# Finding the thickness of a film with (010) faces at which Ni2Pd3PtSi3 (Amm2) reaches a target density of states near the Fermi level

The density of states near the Fermi level of Ni2Pd3PtSi3 (Amm2) depends on the thickness of a film with (010) faces. Using PBEsol in VASP, we search for the setting that brings it to 0.29 states/eV per atom, within 0.01 states/eV per atom. The setup permits calculations at 5.3, 10.6, 15.9 and 21.1 Å, and no other values can be chosen.

A first calculation is made at 5.3 Å. The result is 0.36 states/eV per atom. An initial value above the target, obtained at the limit of the range, left settings on only one side to try. Next was 10.6 Å: 0.32 states/eV per atom. Since the previous step did not go far enough, the search continues at 15.9 Å, with the result 0.29 states/eV per atom. This agrees with the target of 0.29 states/eV per atom within the tolerance, which concludes the search after three runs.